This search runs through 16 crystals that contain zinc one at a time, calculating the band gap with PBE in Quantum ESPRESSO 7.5, until one gives 1.16 eV within 0.10 eV. The crystal structures were relaxed beforehand with PBEsol.

The mean atomic mass of every candidate is already known and is listed below.

| candidate | structure | mean atomic mass (u) |
|---|---|---|
| ZnSiO3 | Imm2 | 28 |
| ZnSiAs2 | I-42d | 61 |
| Zn3Pd3GeSn | Pm | 88 |
| Mg3ZnO4 | C2/m | 25 |
| MgZnO2 | Cm | 30 |
| ZnSiN2 | R3m | 30 |
| Zn3In2 | R-3m | 85 |
| Mn2ZnNi | P4/mmm | 58 |
| MgZn5S6 | P31m | 45 |
| La2ZnSnO6 | P4/mmm | 56 |
| ZnHgS2 | P4/mmm | 83 |
| MgZnO2 | C2/m | 30 |
| Hf3Zn | Pmm2 | 150 |
| Zn3Ni3Ge2 | Pm | 65 |
| HfZn2O4 | spinel | 53 |
| MgZnCd2Te4 | P3m1 | 103 |

Among crystals that contain zinc, a higher mean atomic mass has mostly gone with a smaller band gap in earlier results. The search uses this as a guide. The search starts with ZnHgS2, which gives 0.00 eV. This is too low, so the next candidate has a lower mean atomic mass: HfZn2O4, with 53 u. It gives 2.73 eV. A straight line through the two latest results gives a mean atomic mass of about 70 u. Zn3Ni3Ge2 comes nearest with 65 u, and its result is 0.00 eV. The last two results define a straight line that reaches the target at a mean atomic mass of about 60 u. The next candidate, ZnSiAs2 (61 u), gives 1.13 eV. This matches 1.16 eV within the tolerance. The search ends here.